The aim is to find, among 10 crystals that contain selenium, a crystal whose bulk modulus is 55.64 GPa within 0.90 GPa. We use Stillinger-Weber in LAMMPS 22 Jul 2025 and calculate one candidate at a time.

The table below lists the volume per atom of each candidate, taken from earlier calculations.

```
candidate       structure  volume per atom (Å³)
Cd10Te3Se5S2           Pm                  28.9
Zn2Cd2TeSe3          Fmm2                  26.6
ZnCd2HgSe4           P3m1                  26.4
Cd6Te3Se2S           P3m1                  30.2
Zn4TeSe2S            Ama2                  23.5
Cd5HgTeSe5           P3m1                  28.7
Zn5HgTeSe5           P3m1                  24.6
Cd10Hg2Te10SeS         P1                  32.5
Zn2Cd2TeSe2S           P2                  25.9
CdHg2Se2S          Cmc2_1                  27.0
```

Earlier results for crystals that contain selenium show that those with a larger volume per atom mostly have a lower bulk modulus. This guides the choice of candidates. First we calculate Cd10Te3Se5S2 and obtain 50.76 GPa. The result is below the target. Next is CdHg2Se2S, with a smaller volume per atom of 27.0 Å³, which gives 55.97 GPa. This is the crystal we were after, which ends the search after two runs.